The Fermi velocity of GaInSb2 (P4/mmm) depends on the strain along [110] under uniaxial stress, and LDA runs in SIESTA are used to find where it reaches 9.13 ×10⁵ m/s, within 0.02 ×10⁵ m/s. Calculations can be performed at 0, +1, +2 and +3 % only.

A first calculation at +3 % gives 8.73 ×10⁵ m/s. With the first run at an end of the range and its value too low, only one direction is left to explore. The workflow continues with +2 %: 8.84 ×10⁵ m/s. The linear estimate from the last two runs is about -0.6 %. The run at 0 %, the closest available setting, gives 9.13 ×10⁵ m/s. That lies within the tolerance, which ends the search.